Choosing the biaxial strain in the (10-10) plane that gives MnFeSeS (R3m) a wanted maximum atomic spin moment

The task is to find the biaxial strain in the (10-10) plane that gives MnFeSeS (R3m) a maximum atomic spin moment of 3.498 μB. The result may differ from the target by 0.005 μB. Each run uses PBEsol in VASP 6.6.1. Calculations are available only at -2.4, -1.2, 0, +1.2 and +2.4 %.

The first run is at −1.2 %. It gives 3.440 μB. The result is below the target. A single run gives no direction. So a second run follows at +1.2 %, and it gives 3.496 μB. The result falls inside the tolerance. The search is complete.